The aim is to find the biaxial strain in the (100) plane at which BC2N (Pmm2) has a volume per atom of 5.85 Å³, to within 0.01 Å³. Calculations use PBE in VASP. The available runs cover -2.25, -1.5, -0.75 and 0 % and no other settings.

A first run at 0 % yields 5.93 Å³.

The value so far is too high. Since stretching a crystal usually gives it more volume, the next run moves to -0.75 %. It gives 5.85 Å³.

The result is close enough to 5.85 Å³, and no further runs are needed.